The question is this. Which of 9 crystals that contain gallium has a minimum direct gap of 6.62 eV, within 0.20 eV? The minimum direct gap is calculated for one candidate at a time, with HSE06@PBE in GPAW. A prior relaxation with LDA provided the crystal structures. The table gives the mean atomic mass of each candidate. These values are known in advance.

| candidate | structure | mean atomic mass (u) |
|---|---|---|
| AlGa2InAs4 | Cm | 72.62 |
| Al3GaO6 | R3 | 24.67 |
| GaAlN2 | Pmc2_1 | 31.18 |
| GaTlSe2 | I4/mcm | 108.01 |
| GaTlF4 | I-4m2 | 58.35 |
| GaPO4 | C222_1 | 27.45 |
| Ga2S3 | Cc | 47.13 |
| Ga2AsP | R3m | 61.34 |
| YAlGa2As4 | Pm | 69.38 |

Earlier results for crystals that contain gallium show a pattern. Those with a higher mean atomic mass mostly have a smaller minimum direct gap. This guides the choice of candidates. The starting candidate is GaAlN2. The value obtained is 4.56 eV. The value is too low. A lower mean atomic mass is called for, so Al3GaO6 comes next (24.67 u). The result is 7.10 eV. A linear estimate from the last two results points to a mean atomic mass near 25.90 u. The closest candidate left is GaPO4, with 27.45 u. Its value is 6.71 eV. This is the crystal we were looking for.